Y2Sc3InN6 (C2/m): dependence of the mean nearest-neighbour distance on share of Sc replaced by Al

Calculations with PET-OMat-S in UPET 0.3.1 were used to find the share of Sc replaced by Al that brings the mean nearest-neighbour distance of Y2Sc3InN6 (C2/m) to 2.306 Å within 0.007 Å. The computed settings are restricted to 0, 33.3, 66.7 and 100 %.

The search starts at 66.7 %, with a result of 2.179 Å. Since the result falls short of the target and one run does not indicate the direction, a second calculation was made at 0 %. It yields 2.302 Å. This meets the target within the tolerance, so the search terminates.